# A search among crystals that contain aluminium for a crystal with a given effective electron mass

Which of 10 crystals that contain aluminium has an effective electron mass of 0.396 mₑ, within 0.010 mₑ? We calculate the effective electron mass one candidate at a time with PBE in the unnamed code.

Earlier calculations provide the band gap for every candidate, as summarised below.

| candidate | band gap (eV) |
|---|---|
| Al3InO6 (R-3) | 3.545 |
| AlP (zinc blende) | 1.632 |
| Mg2TaAlO6 (Fm-3m) | 1.600 |
| Y2Al3In3N8 (Cmm2) | 1.074 |
| AlGa3O6 (R3) | 3.044 |
| LaAl3O6 (R3) | 4.585 |
| Al2In2AsP3 (Cm) | 0.992 |
| Sr6AlGaN6 (P-6) | 0.545 |
| Al3In3SbAs3P2 (P31m) | 0.607 |
| NaLi3Al4O8 (C2) | 4.288 |

The choice of candidates was guided by earlier results for crystals that contain aluminium, in which a larger band gap mostly came with a larger effective electron mass.

1. The search starts with Sr6AlGaN6, for which the effective electron mass is 0.190 mₑ.
2. The result is below the target, so AlGa3O6, with a larger band gap of 3.044 eV, is calculated next and gives 0.261 mₑ.
3. The value falls short of the target, so the next candidate has a larger band gap. This is LaAl3O6, with 4.585 eV, and it gives 0.398 mₑ.

The search thus ends with this crystal as the one that was sought.